Here the strain along [0001] under uniaxial stress serves as the setting to be tuned. The goal is a mean nearest-neighbour distance of 2.1855 Å for Na3Li2F5 (R-3m), within 0.0009 Å, as calculated with PBEsol in VASP 6.6.1. The available runs cover the settings 0, +1.5, +3 and +4.5 %. No other setting can be run.

The first run, at 0 %, gives 2.1679 Å.

The value obtained so far was too low. It is known that stretching a crystal usually moves its atoms apart. The next run therefore used +1.5 %, on the side this points to. It gave 2.1732 Å.

The last two runs suggest, by a linear estimate, a setting of about +5.0 %. The closest available one is +4.5 %. It gives 2.1860 Å.

The target was 2.1855 Å, and this result lies within the tolerance. The search therefore ends.